Using Quantum ESPRESSO with PBEsol, we search for the thickness of a hydrogen-capped film with (001) faces that gives SiGe (Pmma) an electron affinity of 3.894 eV, accepting any result within 0.010 eV of this value. Within the present set of calculations, the setting can take only the values 5.5, 11.1, 16.6 and 22.2 Å, and values in between are not accessible.

We begin at 5.5 Å, where the calculation yields 3.416 eV.

The extreme setting used in the first run produced a value that was too low, which leaves only one side of the range open. The run with 16.6 Å follows and gives 3.860 eV.

Moving on in the same direction, as the last step did not go far enough, we calculate at 22.2 Å and obtain 3.894 eV.

The target of 3.894 eV is thus met within the tolerance, which concludes the search.